Here we search for the biaxial strain in its plane that brings the film height of SnBiSbTe4 (single layer) to 11.56 Å, to within 0.03 Å. Each trial is a calculation with PBE in GPAW 26.7.0. Only -3, -1.5, 0, +1.5 and +3 % are available as settings for the runs, and any answer must be chosen from among them.

We begin with a first run at 0 %, which gives 11.21 Å.

The value is below the target. Since one run does not show the direction, we try +3 % next and get 10.88 Å.

If we draw a straight line through the two most recent results, it meets the target near -3.2 %. We therefore run at -3 %, the closest available setting, and get 11.54 Å.

With 11.54 Å at -3 %, we have reached the target of 11.56 Å. The search took three runs.